**How a crystal with a target band gap is picked out from crystals of space group R3**

Here it is shown how one of 13 crystals of space group R3 can be found with a band gap within 0.10 eV of 2.70 eV. Each calculation is made with r2SCAN+rVV10 in the unnamed plane-wave code and covers a single candidate. From earlier calculations, the volume per atom is already available for every candidate. These values are shown below.

```json
[
  {"candidate": "MgZn3Cd2O6", "volume per atom (Å³)": 13.02},
  {"candidate": "LaGaBi2O6", "volume per atom (Å³)": 14.58},
  {"candidate": "Hf3Te5Se", "volume per atom (Å³)": 30.09},
  {"candidate": "LaGaB2O6", "volume per atom (Å³)": 11.42},
  {"candidate": "Al3Co4Si", "volume per atom (Å³)": 11.36},
  {"candidate": "GaIn3O6", "volume per atom (Å³)": 11.79},
  {"candidate": "NaLiTaNbO6", "volume per atom (Å³)": 11.23},
  {"candidate": "ScFeBi2O6", "volume per atom (Å³)": 12.95},
  {"candidate": "AlGa5N6", "volume per atom (Å³)": 11.14},
  {"candidate": "KNaTaNbO6", "volume per atom (Å³)": 12.43},
  {"candidate": "Li2NbBiO6", "volume per atom (Å³)": 11.62},
  {"candidate": "Mg2CdHg3O6", "volume per atom (Å³)": 14.97},
  {"candidate": "Ti3Te5Se", "volume per atom (Å³)": 26.60}
]
```

Earlier results for crystals of space group R3 show that those with a larger volume per atom mostly have a smaller band gap. This is used to guide the choice of the next candidate.

1. The search is started with Ti3Te5Se. Its band gap comes out as 0.00 eV.
2. A smaller volume per atom should bring the value up, so Mg2CdHg3O6 is chosen, with 14.97 Å³. Its result is 0.00 eV.
3. This result is too low, so a crystal with a smaller volume per atom is chosen next: AlGa5N6, whose volume per atom is 11.14 Å³. It gives 2.75 eV.

The crystal that was sought has thus been found.